At which strain along [111] under uniaxial stress does the volume per atom of Si4GeC3 (P-43m) reach 12.88 Å³, within 0.01 Å³? We answer this with PBE calculations in VASP 6.6.1. Runs can be performed at -0.5, 0, +0.5 and +1 %, but not at any intermediate setting.

Our first run is at +0.5 % and gives 12.90 Å³. Because stretching a crystal usually gives it more volume, a value that is too high points toward 0 %. That run gives 12.85 Å³. We close the search with +0.5 % as the best setting, at 12.90 Å³, though it is outside the tolerance. The target of 12.88 Å³ lies between the results for the neighbours 0 % and +0.5 %, and a straight line between them meets it at about +0.30 %.